One candidate at a time, the density of 12 crystals of space group I4/m is calculated with PBEsol in GPAW until one comes to 6.032 g/cm³ within 0.200 g/cm³.

The candidates are listed below with their mean atomic mass, which is already known.

```
candidate    mean atomic mass (u)
Li4SnH4                     16.72
Sr2LaNbO6                   50.30
Ba2Zr6BCl17                 55.21
In2Te5                     123.95
Ba2WPbO6                    76.17
Ag4TeS5                     71.94
SrTiO3                      36.70
Li4GaH4                     11.28
Ba5TeSe4                   113.01
Li4RhH4                     14.97
LaLu2AlO6                   61.18
Ca2TiSnO6                   34.27
```

In crystals of space group I4/m, as earlier results show, a higher density mostly accompanies a higher mean atomic mass. The search uses this as a guide.

Starting with Ba2Zr6BCl17, the calculated density is 3.693 g/cm³.

As the value is below the target, Ba5TeSe4 is chosen next for its higher mean atomic mass of 113.01 u. It yields 5.104 g/cm³.

Below target. Next is In2Te5, whose mean atomic mass is higher, at 123.95 u. It returns 6.253 g/cm³.

Search closed without a match. On the results so far and the rule guiding the search, the wanted crystal should have a mean atomic mass between 113.01 u and 123.95 u, but none of the untried candidates falls within that range. The nearest result was that of In2Te5, at 6.253 g/cm³.